## Target volume per atom within crystals that contain strontium

Which of 11 crystals that contain strontium has a volume per atom of 19.77 Å³, within 0.90 Å³? The volume per atom is calculated with PBEsol in VASP 6.6.1, one candidate at a time.

Known mean atomic masses of the candidates:

| candidate | structure | mean atomic mass (u) |
|---|---|---|
| BaSrTi2O6 | P-1 | 41.67 |
| SrTiO3 | I4/mcm | 36.70 |
| BaSrO2 | R-3m | 64.24 |
| Sr2ZnAs2 | P-6m2 | 78.09 |
| BaSr3Ti4O12 | Im-3m | 39.18 |
| SrO | P6_3/mmc | 51.81 |
| Sr2OsH6 | Fm-3m | 41.28 |
| SrY2Bi2 | C2/m | 136.68 |
| BaSrTi2O6 | P1 | 41.67 |
| Ba3Sr | Fm-3m | 124.90 |
| SrTiO3 | cubic perovskite | 36.70 |

Guide for crystals that contain strontium, from earlier results: a higher mean atomic mass mostly comes with a larger volume per atom.

The first candidate is Sr2ZnAs2. Its volume per atom comes out at 26.92 Å³. That is too high, so a crystal with a lower mean atomic mass is next: BaSrO2, at 64.24 u. It gives 18.96 Å³. This is the crystal the search was for, and no further candidate is checked.